Objective: find the pressure at which the volume per atom of ZnAl2SiO6 (P-3m1) reaches 9.902 Å³ within 0.020 Å³. Each run is a MACE-MPA-0+D3(BJ) calculation in MACE 0.3.16. Runs are available only at the following settings: 0, 1.5, 3 and 4.5 GPa.

At 0 GPa, the calculated value is 10.162 Å³.

As pressure lowers the volume per atom, a value that is too high indicates on which side to continue. The next run uses 3 GPa and yields 9.910 Å³.

The tolerance is met. No further runs are made.